This report follows a search among 16 crystals of space group Pc. The target is a volume per atom of 17.6 Å³ within 0.6 Å³, and we calculate each candidate with MACE-MPA-0 in MACE 0.3.16.

Below, we list the mean atomic mass of each candidate, available before the search.

```
candidate,mean atomic mass (u)
Li2MnSnS4,39
RbKSnI6,112
ZnCdSiGeO6,37
PdPtSiGe,101
ScIn3O6,49
Y3InO6,48
Cd2SiSnN4,53
Cd2GeSnAsP3,73
TaBiP4O10,42
FeCo2Ni2Ru,65
HfVSe4,91
Li2GeSnN2O2,33
AlGaGeO5,31
HfVS4,60
Zn2SiSnN4,42
Li2BeSiO4,14
```

Among crystals of space group Pc, a higher mean atomic mass mostly goes with a larger volume per atom, according to earlier results. The search uses this to pick candidates.

For Zn2SiSnN4, the first candidate, we get 12.3 Å³.

The result is too low, so we move to a crystal with a higher mean atomic mass: HfVS4, with 60 u. It gives 18.0 Å³.

This crystal is the one the search looks for, so it ends here.